Finding a crystal with a given ionisation energy among sheets that contain lithium

We want to find, among 8 sheets that contain lithium, one with an ionisation energy of 8.03 eV, give or take 0.08 eV. Candidates are calculated one after another with PBE in VASP.

From previous calculations, the band gap of each candidate is as follows.

| candidate | band gap (eV) |
|---|---|
| LiAlBr4 | 3.188 |
| LiSbSe2 | 0.000 |
| LiAlI4 | 1.681 |
| LiInCl4 | 3.476 |
| LiGaCl4 | 3.344 |
| LiGaBr4 | 2.116 |
| LiScCl4 | 3.121 |
| LiAlCl4 | 4.602 |

Earlier results for sheets that contain lithium show that those with a larger band gap mostly have a higher ionisation energy, which guides the choice. A first calculation, for LiSbSe2, yields an ionisation energy of 4.87 eV. The value falls short of the target, which points to a larger band gap. The next candidate is LiInCl4, with 3.476 eV, giving 8.05 eV. This is the crystal we were looking for, so the search ends here.